For GeO2 (rutile), the question is which strain along [001] under uniaxial stress gives a band gap of 3.25 eV, with a tolerance of 0.02 eV. The runs use HSE06@PBE in GPAW. The crystal structures had been relaxed with PBEsol before these calculations. Calculations are available only at -1.5, -0.75, 0, +0.75 and +1.5 %.

The calculation at 0 %, the first in the series, gives 3.42 eV. The value is too high, and a single run does not tell which direction to take, so a second run follows at -1.5 %, giving 3.59 eV. By a linear estimate from the last two runs, the target lies at about +1.50 %. The closest setting that can be used is +1.5 %, and it gives 3.25 eV. This meets the target of 3.25 eV within the tolerance, which ends the search.